Searching crystals that contain silver for a given minimum direct gap

Among 12 crystals that contain silver, which one has a minimum direct gap of 1.44 eV to within 0.09 eV? I find out by calculating candidates one by one with WC, in FLEUR MaX-R8.1. The structures used here had been relaxed beforehand with r2SCAN, not with the method of the calculations themselves.

For every candidate I already have the mean atomic mass, as the following table shows.

| candidate | structure | mean atomic mass (u) |
|---|---|---|
| GaAgSnS4 | I-4 | 60.65 |
| AlAgO2 | R-3m | 41.71 |
| Cs2AgAsBr6 | Fm-3m | 92.80 |
| AlAgS2 | P6_3/mmc | 49.74 |
| ZnCuAgGeS4 | I-4 | 54.71 |
| CuAgS | Cmcm | 67.83 |
| AgHgSI | Pmma | 116.86 |
| GaAgSe2 | I-42d | 83.88 |
| SrAgSF | P4/nmm | 61.64 |
| MgAgF3 | cubic perovskite | 37.83 |
| CdAg2SiTe4 | I-42m | 108.33 |
| Ag2HgI4 | I-4 | 131.99 |

In earlier results for crystals that contain silver, crystals with a higher mean atomic mass mostly had a smaller minimum direct gap. I rely on this when picking the next candidate.

GaAgSe2 comes first and gives 0.23 eV.

Too low. I therefore pick AlAgO2, whose mean atomic mass is lower at 41.71 u, and obtain 2.83 eV.

The linear estimate through the last two points is a mean atomic mass of 64.25 u. The nearest candidate still open is SrAgSF, with 61.64 u. The result is 1.14 eV.

A straight line through the last two results puts the target at a mean atomic mass of about 58.10 u. Of the candidates left, GaAgSnS4 comes nearest with 60.65 u, and it gives 1.44 eV.

So this is the crystal the search was meant to find.